## A screen of crystals of four elements for a target volume per atom

We searched 10 crystals of four elements for a volume per atom of 15.05 Å³ (within 0.70 Å³). The volume per atom of each candidate was computed in turn with PBEsol in VASP 6.6.1.

The mean atomic mass is already known for every candidate and is listed below.

\begin{tabular}{lrr}
\hline
candidate & structure & mean atomic mass (u) \\
\hline
Zn2CdSeS2 & P3m1 & 64.4 \\
Cd6Te3Se2S & Pm & 103.9 \\
ZnIn2SnSb4 & I-42m & 112.6 \\
Sr2CrWO6 & Fm-3m & 50.7 \\
AlGaAuSb3 & Imm2 & 109.8 \\
Al4NiCu2Ag & Pmmm & 50.2 \\
HfCoNiSi2 & P4/nmm & 70.5 \\
GaCu2BS4 & I-4 & 42.0 \\
ScAl4InN6 & C2/m & 29.3 \\
KHf2AsO6 & Amm2 & 56.7 \\
\hline
\end{tabular}

We are guided by earlier results for crystals of four elements, in which a higher mean atomic mass mostly came with a larger volume per atom.

The search starts with Zn2CdSeS2, which gives 22.07 Å³. The result exceeds the target, which points to a lower mean atomic mass. We therefore take ScAl4InN6 (29.3 u) and obtain 9.60 Å³. The last two results, joined by a straight line, suggest a mean atomic mass of about 44.6 u. Among the remaining crystals, GaCu2BS4 with 42.0 u is closest. Its result is 15.95 Å³. In short, the search comes up empty. Judging by the results so far and the rule we followed, the wanted crystal should have a mean atomic mass between 29.3 u and 42.0 u, but the candidates not yet computed all lie outside this range. The closest value we obtained was 15.95 Å³, for GaCu2BS4.